Using PBE in VASP, we look for the biaxial strain in the (001) plane at which the volume per atom of HfTiSi2 (Pmn2_1) comes to 15.704 Å³, with a tolerance of 0.030 Å³. The calculations are possible at -2.25, -1.5, -0.75 and 0 % and at no other setting.

We start at 0 % and obtain 16.042 Å³. The current value is too high, and stretching a crystal usually gives it more volume. The next setting is therefore -0.75 %. It returns 15.866 Å³. From a linear estimate based on the last two runs, we expect the target near -1.44 %. We run at -1.5 %, the closest available setting, and obtain 15.691 Å³. This lies within the tolerance of the target, so the search ends after three runs.